# Finding a chosen mean nearest-neighbour distance among crystals of four elements

Among 14 crystals of four elements, one is wanted with a mean nearest-neighbour distance of 1.9518 Å, give or take 0.0300 Å. The mean nearest-neighbour distance comes from PBE calculations in Quantum ESPRESSO 7.5, run for one candidate at a time.

To guide the choice, the mean atomic mass is known for all candidates:

\begin{tabular}{lrr}
\hline
candidate & structure & mean atomic mass (u) \\
\hline
TaNb2Co8Mo & P-4m2 & 77.85 \\
Ga3SbAsP & Imm2 & 72.80 \\
Sc2BeP2Se & P-6m2 & 39.97 \\
Mg2SiSn2O8 & C2/m & 34.01 \\
CsRbMg2Cl6 & P-6m2 & 47.97 \\
Ti3TaSi3Ge & Pm & 60.18 \\
Cs6TeSF2 & Fm-3m & 99.51 \\
Hf2TiNbN4 & Cmmm & 69.22 \\
Ti3VSi3Ge & Pm & 43.93 \\
Sc2FeNiO6 & R3 & 30.04 \\
SrCu2B2O6 & I4/mcm & 30.21 \\
KAg2AsO4 & I-42m & 49.22 \\
Li2BiAsF12 & P-1 & 32.86 \\
Al2GaAsN2 & P2\_1 & 37.77 \\
\hline
\end{tabular}

As a guide, earlier results show that crystals of four elements with a higher mean atomic mass mostly have a larger mean nearest-neighbour distance. A first calculation for TaNb2Co8Mo yields a mean nearest-neighbour distance of 2.4872 Å. To bring the value down, a crystal with a lower mean atomic mass is needed. KAg2AsO4, with a mean atomic mass of 49.22 u, gives 2.0549 Å. A straight line through the last two results puts the target at a mean atomic mass of about 42.39 u. Of the candidates left, Ti3VSi3Ge comes nearest, at 43.93 u, and gives 2.4833 Å. The result for Ti3VSi3Ge moved away from the target, against the rule of thumb, so the mean atomic mass is not all that counts. The search goes on. Since the result is above the target, a crystal with a lower mean atomic mass comes next. Sc2FeNiO6, at 30.04 u, gives 1.9770 Å. This is the crystal that was being looked for, so the search ends here.